A search over crystals of space group Amm2 for a given transverse speed of sound

Which of the 10 crystals of space group Amm2 reaches a transverse speed of sound of 1.3 km/s, within 0.1 km/s? The candidates are calculated in turn with MACE-MPA-0+D3(BJ), using MACE. The table below lists the volume per atom of every candidate, taken from earlier calculations.

| candidate | volume per atom (Å³) |
|---|---|
| KScHf2O6 | 13.81 |
| Sr2ZrSnO6 | 14.07 |
| Al4AsP3 | 20.71 |
| In4AsP3 | 26.56 |
| KScZr2O6 | 14.47 |
| Ba3HfTi2O9 | 13.73 |
| K2PtIBr3 | 35.53 |
| RbScHf2O6 | 13.98 |
| K2PtI3Br | 38.98 |
| TaSbO5 | 14.07 |

The choice is guided by earlier results for crystals of space group Amm2, which show that those with a larger volume per atom mostly have a lower transverse speed of sound.

For Al4AsP3, taken first, the result is 3.9 km/s.

The result exceeds the target. The next candidate therefore has a larger volume per atom: K2PtI3Br (38.98 Å³), which gives 1.3 km/s.

This crystal is therefore the one that was sought, and the search ends here.